# Search among crystals that contain selenium for a specified minimum direct gap

Using the unnamed code with PBEsol, 12 crystals that contain selenium are screened one at a time for a minimum direct gap of 2.1 eV, within 0.1 eV. Earlier calculations give the formation energy for every candidate, as listed below.

| candidate | structure | formation energy (eV/atom) |
|---|---|---|
| BeSeO4 | I-4 | -1.3743 |
| CdPb2SeS2 | P-3m1 | -0.5292 |
| ZnCd3SeS3 | R3m | -0.6520 |
| Lu2Se3 | Immm | -1.7847 |
| Cd8Se3S5 | P3m1 | -0.6094 |
| MgAl4As4Se | R3m | -0.5688 |
| Be4CdSe2S3 | R3m | -0.8300 |
| Mg4Te3Se | Pm | -0.9136 |
| Si3GeP4SeO | P1 | -0.4405 |
| KInSe2 | R-3m | -0.8500 |
| Al2Ag2TeSe3 | C2 | -0.4944 |
| Zn4CdSe4S | Imm2 | -0.6636 |

As earlier results for crystals that contain selenium show, a higher formation energy usually means a smaller minimum direct gap. Candidates are chosen with this in mind.

1. A first calculation for Al2Ag2TeSe3 returns 1.0 eV.
2. That is too low, so a crystal with a lower formation energy is next: KInSe2, with a formation energy of -0.8500 eV/atom. It gives 1.3 eV.
3. Next, BeSeO4, picked for its lower formation energy of -1.3743 eV/atom because the last value was too low. It returns 4.6 eV.
4. The next choice follows a straight line through the last two results, which reaches the target at a formation energy near -0.9771 eV/atom. Nearest remaining is Mg4Te3Se (-0.9136 eV/atom), with 2.0 eV.

Since this crystal fits, the search stops after four runs.